### Biaxial strain in the (001) plane and the volume per atom of YTaO4 (P2/c)

The aim is to find the biaxial strain in the (001) plane at which the volume per atom of YTaO4 (P2/c) reaches 13.008 Å³, within 0.020 Å³. Calculations with MACE-MPA-0 in MACE 0.3.16 are used to answer this. Calculations are available only at -0.8, 0, +0.8 and +1.6 %, so the question can be answered only for these settings.

The search begins at 0 %, where the result is 12.729 Å³.

As the result is too low and stretching a crystal usually gives it more volume, the search moves to +1.6 %. That run gives 13.007 Å³. In total two runs were needed, as this result falls within the tolerance.